Question: which of the 10 crystals of space group P6_3mc has a mean nearest-neighbour distance of 2.567 Å, within 0.010 Å? The mean nearest-neighbour distance is calculated with PBEsol+D3(BJ) in SIESTA 5.4.2, one candidate at a time. Candidates and their known mean atomic mass:

| candidate | mean atomic mass (u) |
|---|---|
| SiC | 20 |
| MgBeSe2 | 48 |
| MgZnSe2 | 62 |
| Zn2TeS | 73 |
| Mg2TeS | 52 |
| Hg2TeS | 140 |
| MgSe | 52 |
| Cd2TeS | 96 |
| SnS2 | 61 |
| HgPbTeSe | 154 |

Earlier results for crystals of space group P6_3mc show that those with a higher mean atomic mass mostly have a larger mean nearest-neighbour distance. This guides the choice among the candidates. First, Zn2TeS. Result: 2.391 Å. Since the last result is too low, the next candidate has a higher mean atomic mass: Cd2TeS, at 96 u, giving 2.574 Å. The target is 2.567 Å, and this crystal meets it. Total: two runs.